**Which strain along [110] under uniaxial stress gives CdF2 (fluorite) the minimum optical phonon frequency we want?**

Here the task is to tune the strain along [110] under uniaxial stress until the minimum optical phonon frequency of CdF2 (fluorite) is 197.1 cm⁻¹, within 2.0 cm⁻¹. The runs are done with PBEsol in Quantum ESPRESSO 7.5. The available runs cover -4.5, -3, -1.5 and 0 %, and no other settings.

At -4.5 %, the first calculation gives 185.6 cm⁻¹. Our first run sat at the end of the range of settings, and its value came out too low. Only settings on one side remain, so we try -1.5 % next, which gives 207.0 cm⁻¹.

The linear estimate from the last two runs is about -2.9 %. Of the available settings, -3 % is nearest. It gives 196.3 cm⁻¹. This lies within the tolerance of the target, so no further runs are needed.